Among 15 crystals of four elements, a crystal with a formation energy of −0.737 eV/atom within 0.040 eV/atom is sought. The formation energy is calculated for one candidate at a time, with rev-vdW-DF2 in VASP.

The table below lists the known mean atomic mass of each candidate.

| candidate | structure | mean atomic mass (u) |
|---|---|---|
| GePbCO | P3m1 | 77.0 |
| GaB7P4N4 | Pmm2 | 20.3 |
| ZrTa2SnS8 | P2 | 69.0 |
| PtSn3SeS7 | P3m1 | 71.2 |
| CuSn2SbCl8 | P4mm | 58.9 |
| AlFeCl2O2 | Pmm2 | 31.0 |
| CdSiAsI | P3m1 | 85.6 |
| ReWTe2Se2 | P3m1 | 130.5 |
| Mo2Sn2Te5Se3 | P3m1 | 108.7 |
| MoSn2Se3S3 | Cm | 74.1 |
| PtMoTeSe3 | P3m1 | 109.3 |
| Zr2Pb2Te3Se3 | Amm2 | 121.7 |
| TiSnSe3S | Pm | 72.6 |
| NbFeTe2Se2 | P2/m | 93.6 |
| MnCrP2S6 | C2 | 36.1 |

For crystals of four elements, earlier results indicate that the formation energy is mostly higher where the mean atomic mass is higher. Candidates are chosen accordingly.

The formation energy of PtSn3SeS7, taken first, comes out as −0.467 eV/atom. With the result too high, CuSn2SbCl8 is calculated next, as its mean atomic mass of 58.9 u is lower. The value obtained is −0.776 eV/atom. This crystal is therefore the one sought, and the search ends after two runs.